To find the share of Mg replaced by Cd at which Mg4SiSnO8 (F-43m) has a mean nearest-neighbour distance of 1.874 Å (within 0.003 Å), calculations were run with PBEsol using the unnamed plane-wave code. Within this data set, results can only be looked up at 0, 25, 50, 75 and 100 %.

Starting at 25 %, the calculation gives 1.890 Å. Too high so far. A second point is needed to find the direction, and the run at 0 % gives 1.873 Å. This meets the target of 1.874 Å within the tolerance. The search took two runs in total. If one interpolates between the runs, a value of exactly 1.874 Å corresponds to about 1.5 %.